A wanted volume per atom for CdSe (wurtzite): finding the right biaxial strain in the (10-10) plane

The task is to find the biaxial strain in the (10-10) plane at which CdSe (wurtzite) has a volume per atom of 28.374 Å³, within 0.050 Å³. For this, calculations are made with PBEsol in the unnamed code. Runs are restricted to a fixed set of settings, namely -2, -1, 0, +1 and +2 %.

First, the calculation is run at 0 %, giving 28.133 Å³. The result obtained so far is too low. This can be corrected by using the fact that stretching a crystal usually gives it more volume. On that basis +2 % is chosen, giving 28.625 Å³. A linear estimate from the last two runs puts the target at about +1.0 %. Since the nearest setting that can be used is +1 %, the next run is made there. It gives 28.379 Å³. The result is close enough to the target, 28.374 Å³, and no further runs are needed. In total, three runs were made.

In the following table, the runs are shown in the sequence in which they were made.

| strain (%) | volume per atom (Å³) |
|---|---|
| 0 | 28.133 |
| 2 | 28.625 |
| 1 | 28.379 |